The biaxial strain in the (0001) plane at which TaNbW2Se4S4 (P-6m2) attains a chosen density

Here the question is at which biaxial strain in the (0001) plane the density of TaNbW2Se4S4 (P-6m2) comes to 7.595 g/cm³ (within 0.020 g/cm³). Calculations with PBE+D3(BJ) in GPAW provide the answer. Runs are available at -1.6, -0.8, 0, +0.8 and +1.6 % and at no other settings.

Beginning at 0 %, we find 7.820 g/cm³. The value so far is too high. Since stretching a crystal usually lowers its density, the next run moved to +0.8 %, which gave 7.710 g/cm³. A straight line through the last two runs reaches the target at about +1.64 %. The nearest available setting is +1.6 %, which gives 7.605 g/cm³. That result lies within the tolerance, and no further runs were needed. The search took three runs in total.